We look among 12 crystals that contain strontium for one with an elastic constant C13 of 39.24 GPa, within 2.00 GPa. The elastic constant C13 is calculated for one candidate at a time, with PET-OMAD-S in UPET.

The volume per atom of the candidates, from earlier calculations, is listed below.

```
candidate	structure	volume per atom (Å³)
SrRu2P2	I4/mmm	17.701
SrCuP	P6_3/mmc	20.074
SrP2C	R-3m	29.763
SrPb2	CdI2 type	33.796
SrZn2Cu3	P6/mmm	16.269
SrWO4	I4_1/a	14.421
BaSrGa10	P6/mmm	21.280
BaSrPt2As2	P-3m1	24.290
Sr2ScVO6	P4/mmm	12.193
SrRh2P2	I4/mmm	17.907
Sr2ScTaO6	P4/mmm	13.146
Sr2Zn4InTl	R-3m	22.097
```

Earlier results for crystals that contain strontium show that a larger volume per atom mostly goes with a lower elastic constant C13. This guides the choice. The first candidate is SrRh2P2. Its elastic constant C13 comes out at 49.50 GPa. This is too high, so a crystal with a larger volume per atom is next: BaSrGa10, with 21.280 Å³. It gives 39.65 GPa. This crystal is the one sought, and the search stops.